This section looks for the biaxial strain in the (0001) plane at which WMoSe2S2 (P3m1) has a mean nearest-neighbour distance of 2.4547 Å. A deviation of 0.0007 Å is allowed. The calculations use PBE+D3(BJ) in VASP 6.6.1. Runs are possible only at the following settings: -1, -0.5, 0, +0.5 and +1 %.

The first run, at 0 %, gives 2.4480 Å. So far the result is too low. Since stretching a crystal usually moves its atoms apart, the next setting should be +0.5 %. The run with +0.5 % gives 2.4515 Å. Following a straight line through the last two points, the target lies near +0.96 %. The next run is therefore at +1 %. It gives 2.4549 Å. This is within the tolerance. The search is complete.